**Screening crystals that contain germanium for a target formation energy**

The search is for a crystal among 14 crystals that contain germanium whose formation energy is -2.89 eV/atom within 0.10 eV/atom. Calculations with MACE-MPA-0+D3(BJ) in MACE 0.3.16 are done for one candidate at a time. From earlier calculations, mean nearest-neighbour distance is available for every candidate and is given in the table below.

```
candidate         mean nearest-neighbour distance (Å)
SiGeP2 (Cm)                                      2.30
GeO2 (rutile)                                    1.89
Zr2Si3GeO12 (P2)                                 1.69
Mg2SiGeO6 (Cm)                                   1.82
Mg4ZrGeO8 (I-4)                                  1.89
HfGeO4 (Pmn2_1)                                  1.95
GeSnSe2S2 (Pm)                                   2.51
PbGeO3 (Cmcm)                                    2.06
GeO2 (Ima2)                                      1.76
SiGe2Sn3C6 (Cm)                                  1.98
GeSn3O8 (I-42m)                                  1.95
Be2SiGeAs3P (P1)                                 2.21
HfGeO4 (I4_1/a)                                  1.85
ZrSi2GeO8 (P2/m)                                 1.83
```

Previous results on crystals that contain germanium were used as a guide. For these, a larger mean nearest-neighbour distance has mostly been accompanied by a higher formation energy.

The search begins with ZrSi2GeO8. Its formation energy comes out as -2.70 eV/atom. Too high a value is obtained, so the search moves to a smaller mean nearest-neighbour distance. Mg2SiGeO6, at 1.82 Å, gives -2.55 eV/atom. For Mg2SiGeO6, the result went the wrong way despite its mean nearest-neighbour distance. Other factors besides mean nearest-neighbour distance clearly play a part, so further candidates are calculated. As the result is above the target, GeO2 (Ima2) was chosen next for its smaller mean nearest-neighbour distance (1.76 Å). This gives -1.78 eV/atom. Against expectation from mean nearest-neighbour distance, the result for GeO2 (Ima2) is further off. Thus mean nearest-neighbour distance is not all that counts, and the search proceeds. To bring the result down, Zr2Si3GeO12 was tried, having a smaller mean nearest-neighbour distance of 1.69 Å. It gives -2.89 eV/atom. With the target of -2.89 eV/atom matched within tolerance, the search ends at this crystal after four runs.